Calculations with PBE+D3(BJ) in VASP determine at which biaxial strain in the (0001) plane the band gap of Ga2TeSe (P-3m1) comes to 0.20 eV within 0.02 eV. The available settings are limited to -2, -1, 0 and +1 %.

The search begins at 0 %, which gives 0.38 eV. This is too high, and a single run does not show which way to go, so we add a run at +1 %. It gives 0.21 eV. This value is within the tolerance, which ends the search.